## The biaxial strain in the (11-20) plane at which SiC (P6_3mc) attains a chosen band gap

We ask at which biaxial strain in the (11-20) plane the band gap of SiC (P6_3mc) reaches 2.879 eV, within 0.010 eV, and answer this with HSE06@PBE calculations in GPAW. The geometries used throughout were relaxed beforehand with PBEsol, a different method from the one used for the properties. Runs are available at 0, +0.8, +1.6 and +2.4 % and at no other settings.

At 0 %, the starting point, the result is 2.970 eV.

Because the first run was already at a limit of the range and came out too high, the remaining choices all fall on one side. +0.8 % was next in line and produced 2.874 eV.

This is close enough to 2.879 eV to satisfy the tolerance, and the search stops at this point.